Question: which share of P replaced by As gives GaP (zinc blende) a mean nearest-neighbour distance of 2.371 Å, within 0.005 Å? It is answered by runs with PBEsol+D3 in SIESTA. Runs can be done only at 0, 25, 50, 75 and 100 %.

Starting at 100 %, the result is 2.452 Å. Result of the first run: too high, at an extreme setting. That leaves the settings on one side only. Next: 50 %, which gives 2.389 Å. A straight line through the last two runs reaches the target at about 36 %. The nearest available setting is 25 %, which gives 2.372 Å. Here the result meets the target of 2.371 Å within the tolerance, and the search is finished.